Setting the volume per atom so that HfC (zinc blende) has the required pressure

Task: determine the volume per atom for which the pressure of HfC (zinc blende) equals 9.5 GPa to within 1.0 GPa, using PBE calculations in the unnamed code. The available settings are 15.161, 15.401, 16.035, 16.043, 16.061 and 17.166 Å³. Runs cannot be performed anywhere else.

A first calculation at 17.166 Å³ yields −9.3 GPa. At present the value is too low. It is known that a smaller volume means a higher pressure, so the search moves to 16.061 Å³. This gives −0.2 GPa. A straight line through the last two runs reaches the target at about 14.883 Å³. The nearest available setting is 15.161 Å³, which gives 9.7 GPa. This falls within the tolerance, which ends the search.